Here the task is to find the share of Se replaced by Te that brings the longitudinal speed of sound of MgSe (rock salt) to 4.702 km/s, with a tolerance of 0.050 km/s. The runs are done with r2SCAN in the unnamed plane-wave code. Keep in mind that the only settings I am able to compute are 0, 16.7, 66.7, 83.3 and 100 %.

To start, I take 83.3 % and get 4.577 km/s. This falls short of the target. To see which way the value moves, I add a run at 16.7 % and get 5.277 km/s.

From a straight line through the two latest points I estimate about 71 %. So I run at 66.7 %, the nearest setting available, and find 4.717 km/s. The result lies within the tolerance of the target, so I am done after three runs.

For reference, here are all of these runs in the order I carried them out.

| share replaced (%) | longitudinal speed of sound (km/s) |
|---|---|
| 83.3 | 4.577 |
| 16.7 | 5.277 |
| 66.7 | 4.717 |